### Which of the films with (100) faces has the wanted work function

Which of 10 films with (100) faces has a work function of 3.270 eV, within 0.080 eV? We calculated the work function one candidate at a time with optB88-vdW in CP2K.

The mean nearest-neighbour distance of every candidate is available from earlier calculations and is collected here.

```
candidate             crystal structure                     film  mean nearest-neighbour distance (Å)
NiPt2IrSi4(100)                       –   7 Å, Ni at the surface                                 2.34
ScHf3Si4(100)                         –  14 Å, Sc at the surface                                 2.57
SrPd2As2(100)                    I4/mmm                    8.7 Å                                 2.66
Sr2Pb3(100)                      P4/mbm                   16.9 Å                                 3.30
Ta2Ni5Pd5Si5Ge3(100)                  –   8 Å, Ta at the surface                                 2.39
PtIrSi2(100)                          –   7 Å, Ir at the surface                                 2.37
NiCu5(100)                         C2/m                    8.2 Å                                 2.52
SrSi2(100)                     I4_1/amd                    4.4 Å                                 2.57
Pt2IrRuSi4(100)                       –   7 Å, Ru at the surface                                 2.37
NiPdSiGe(100)                         –   8 Å, Ge at the surface                                 2.37
```

Among films with (100) faces, a larger mean nearest-neighbour distance has mostly gone with a smaller work function in earlier results, and this guides which candidate to try. We started with SrPd2As2(100), which gives 4.071 eV. Since the result is too high, we chose Sr2Pb3(100), whose mean nearest-neighbour distance is larger at 3.30 Å, and obtained 3.261 eV. At 3.261 eV, Sr2Pb3(100) meets the target, which completes the search.